A formation energy of −0.5698 eV/atom, within 0.0900 eV/atom, is the target of this search among 12 crystals of four elements. For each candidate, the formation energy is obtained from a separate LDA calculation in SIESTA 5.4.2.

For all candidates, the mean atomic mass is available in advance, as listed below.

```
candidate   structure  mean atomic mass (u)
Al2InB3N6        P3m1                 23.77
BePbTeS           R3m                 93.97
Na2Mg2TeC        Pmm2                 39.03
ScSb3Te5S         R3m                108.03
GeBiSbTe4       I-4m2                130.54
HfTiMo2N2          Pm                 74.38
Ti2BrN2Cl         R3m                 39.85
LiFePO4          Pnma                 22.54
Ba3Sc2O5F2     I4/mmm                 51.66
GeSnTeSe          R3m                 99.48
NiPd2RuSi4         Pm                 60.62
ZnAlPS            R3m                 38.85
```

The choice of candidates is guided by earlier results for crystals of four elements, in which a higher mean atomic mass mostly goes with a higher formation energy.

1. The first candidate is Al2InB3N6, for which a formation energy of −1.0959 eV/atom is obtained.
2. A higher mean atomic mass is sought in the next candidate because the last result lies below the target. This leads to Ti2BrN2Cl, with 39.85 u, which gives −2.0271 eV/atom.
3. The result for Ti2BrN2Cl moved away from the target, contrary to the rule of thumb, which shows that the mean atomic mass is not the only factor. The search is continued. A higher mean atomic mass is sought in the next candidate because the last result lies below the target. This leads to BePbTeS, with 93.97 u, which gives −0.5050 eV/atom.

This is within the tolerance around the target of −0.5698 eV/atom, so this crystal is the one sought. The search is ended after three runs.